## Selecting one of the films that contain nitrogen by its ionisation energy

Among 11 films that contain nitrogen, we look for an ionisation energy of 4.91 eV. A deviation of up to 0.10 eV is accepted. Candidates are calculated one by one with PBE, using VASP. The table lists the mean nearest-neighbour distance for each candidate. These values come from earlier calculations.

```
candidate         crystal structure                     film  mean nearest-neighbour distance (Å)
AlNO4(100)                      I-4                    9.2 Å                                 1.42
Mg3PN(100)                     Pnma                   11.8 Å                                 2.18
Sn3N4(0001)                  P6_3/m                    6.9 Å                                 2.02
YScN2(010)                     C2/m                    5.0 Å                                 2.17
AlGaIn2N4(11-20)               P3m1                    5.1 Å                                 1.94
ScAlN2(11-20)                   R3m                   11.5 Å                                 1.93
Sc4AlInN6(010)                 Pmmn                    9.4 Å                                 2.04
Al2BN3(100)                  Cmc2_1                    8.9 Å                                 1.69
Sc3AlIn2N6(100)                C2/m                   13.5 Å                                 2.17
ScAlInN3(100)                     –  10 Å, Sc at the surface                                 1.98
Sc5AlN6(100)                   C2/m                   20.1 Å                                 2.17
```

For films that contain nitrogen, a larger mean nearest-neighbour distance mostly means a lower ionisation energy. We use this to choose the next candidate.

We start with ScAlN2(11-20). The result is 4.12 eV. Since the result is too low, we choose a crystal with a smaller mean nearest-neighbour distance. This is Al2BN3(100), at 1.69 Å. Its result is 4.90 eV. That matches the target. The search stops here.